The question is which of 12 crystals of space group Pmmm has a density of 9.152 g/cm³, within 0.200 g/cm³. The density is calculated with r2SCAN in the unnamed plane-wave code, one candidate at a time.

The mean atomic mass of each candidate, known in advance, is listed here.

| candidate | mean atomic mass (u) |
|---|---|
| Cd3Hg3Te5S | 134 |
| AlCuPd2 | 76 |
| Fe2Co3Ni2Pt | 75 |
| HfCoSi2 | 73 |
| Ti2SiGe | 49 |
| ZnAlCuSb2 | 80 |
| CuAgRu2 | 93 |
| Li5MoAsPN | 28 |
| Al4CoNi2Cu | 43 |
| Ge2Pb2Te3Se | 128 |
| TiVSi2 | 39 |
| HfVSi2 | 71 |

A rule of thumb from earlier work on crystals of space group Pmmm: where the mean atomic mass is higher, the density is mostly higher. This guides the choice here.

1. I started with TiVSi2, which gives 4.753 g/cm³.
2. To bring the value up, the next candidate needs a higher mean atomic mass. That is CuAgRu2, with 93 u, which gives 10.962 g/cm³.
3. Fitting a straight line to the last two results gives a mean atomic mass of about 77 u. The remaining candidate closest to that is AlCuPd2 (76 u), and it comes out at 9.219 g/cm³.

So this crystal is the one, found after three runs.